In this exercise we ask at which share of Ga replaced by In the density of GaAs (zinc blende) reaches 5.22 g/cm³, within 0.02 g/cm³. We answer it with PBE+D3(BJ) calculations in CP2K 2026.2. Only the settings 0, 25, 50, 75 and 100 % are open to us, so we work with these.

As a starting point we take 75 %, which gives 5.41 g/cm³.

That is too high. From one run we cannot tell which way to go, so we try 50 % next. It gives 5.35 g/cm³.

Still short of the target after a step in the right direction. We try 25 %, further on, and get 5.27 g/cm³.

Drawing a straight line through the last two points, we expect the target near 9 %. We run the closest setting, 0 %, and get 5.19 g/cm³.

Neither 0 % nor 25 % gives a result within the tolerance, although the target of 5.22 g/cm³ lies between them and they are neighbouring settings. The nearer one is 0 %, at 5.19 g/cm³. If we join the two results with a straight line, the target is reached at about 9 %.

The table below lists every run described above, in the order in which it was made.

| share replaced (%) | density (g/cm³) |
|---|---|
| 75 | 5.41 |
| 50 | 5.35 |
| 25 | 5.27 |
| 0 | 5.19 |